Tuning the density of ZrMoSi4 (P2) through the biaxial strain in the (010) plane

Which biaxial strain in the (010) plane brings the density of ZrMoSi4 (P2) to 5.415 g/cm³, give or take 0.009 g/cm³? Runs with MACE-MPA-0 in MACE 0.3.16 settle it. The available runs cover -0.8, 0, +0.8 and +1.6 % and nothing in between.

Starting from 0 %, the calculation gives 5.534 g/cm³. It is known that stretching a crystal usually lowers its density. With the current value too high, the search moves to +0.8 % and obtains 5.475 g/cm³. A linear estimate based on the last two runs lands at about +1.61 %, so the next run uses +1.6 %, the nearest available setting. It gives 5.417 g/cm³. This lies close enough to the target to end the search.